We want the strain normal to the plane of TaNbC2 (P-6m2) to come to 0.82 %, give or take 0.20 %, by changing the biaxial strain in the (11-20) plane. Each run is a calculation with PET-OMat-S in UPET. Only the following settings are available for runs: -2.4, -1.2, +1.2 and +2.4 %.

We begin at -2.4 % and obtain 2.10 %.

Our current result is too high. We know that a crystal that is stretched in a plane usually gets thinner across it, and this tells us to move to +1.2 %. There the value is -0.90 %.

A straight line through the last two runs reaches the target at about -0.9 %. The nearest available setting is -1.2 %, which gives 0.91 %.

Since this is within the tolerance, the search is finished after three runs.